This search looks for the biaxial strain in the (0001) plane that gives Ca3SiGe5 (R3) a density of 4.26 g/cm³, to within 0.01 g/cm³. Each run is a PET-MAD-S 1.6 calculation in UPET 0.3.1. Calculations are available only at -2.4, -1.6, -0.8 and 0 %.

At 0 %, the first result is 4.16 g/cm³.
So far the value was too low. The search moved to −1.6 % because stretching a crystal usually lowers its density. This run gave 4.24 g/cm³.
The last run came closer without reaching the target. The search continues to −2.4 %. This yields 4.27 g/cm³.
With 4.27 g/cm³ at −2.4 %, the target is met. The search used three runs.
Interpolation between the runs gives exactly 4.26 g/cm³ at about −2.133 %.